### Searching crystals of space group Pm-3m for a wanted elastic constant C44

Target: an elastic constant C44 of 27.90 GPa, within 6.00 GPa, among 13 crystals of space group Pm-3m. Calculations are PET-OMAD-S in UPET, one candidate per run. Earlier calculations give the following volumes per atom for the candidates:

```
candidate  volume per atom (Å³)
Lu3InP                   25.896
GaIn3N4                  11.937
Bi                       33.335
Mg3ZnO4                   9.469
YIn3N4                   13.116
Lu3ZrP4                  19.418
Sc3GaN4                  10.797
SrB6                     10.390
Sc3GaPb                  24.981
Sc3InN4                  11.530
Sc3AlN4                  10.554
Sc3InB                   19.924
InNi3N                   11.153
```

For crystals of space group Pm-3m, earlier results suggest that when the volume per atom is larger, the elastic constant C44 is mostly lower. That guides my next pick. First run: Sc3InB, with an elastic constant C44 of 39.45 GPa. Above target. Next candidate: Lu3InP, volume per atom 25.896 Å³, which is larger. It gives 19.97 GPa. The linear estimate from the last two results is a volume per atom of about 23.465 Å³. The closest remaining candidate is Sc3GaPb, at 24.981 Å³, which gives 24.96 GPa. Good enough: this crystal meets the target, and it took three runs.